We want to find, among 10 crystals of space group I-42m that contain oxygen, one with a Young's modulus of 71.0 GPa give or take 6.0 GPa. Each candidate is calculated in turn using MACE with MACE-MPA-0. For reference, the candidates and their mean nearest-neighbour distances from earlier calculations are:

| candidate | mean nearest-neighbour distance (Å) |
|---|---|
| V2CrO6 | 1.8365 |
| Zn2AgBO4 | 1.7383 |
| MgBe3O4 | 1.7114 |
| Zn3CdO4 | 2.0328 |
| Zr2GeSnO8 | 1.9728 |
| Cu2GeO4 | 1.8365 |
| Be3CdO4 | 1.7550 |
| Ba6SiGeO10 | 2.1652 |
| Pd4Se3O | 2.2804 |
| Cs3NbO8 | 1.9266 |

Previous results for crystals of space group I-42m that contain oxygen show Young's modulus mostly decreasing as mean nearest-neighbour distance increases, so the candidates are chosen with that in mind.

To begin, we calculate MgBe3O4 and obtain 242.1 GPa.

That is too high, so we move to a crystal with a larger mean nearest-neighbour distance: Ba6SiGeO10, at 2.1652 Å. It gives 88.5 GPa.

The last two results, joined by a straight line, point to a mean nearest-neighbour distance near 2.2169 Å. Running Pd4Se3O, whose mean nearest-neighbour distance of 2.2804 Å is the nearest among those left, gives 40.1 GPa.

Summary of the search: the results so far, together with the rule that steered it, place the wanted mean nearest-neighbour distance between 2.1652 Å and 2.2804 Å. None of the candidates left untried falls within those bounds, so the search ends with no match. The closest value came from Ba6SiGeO10, at 88.5 GPa.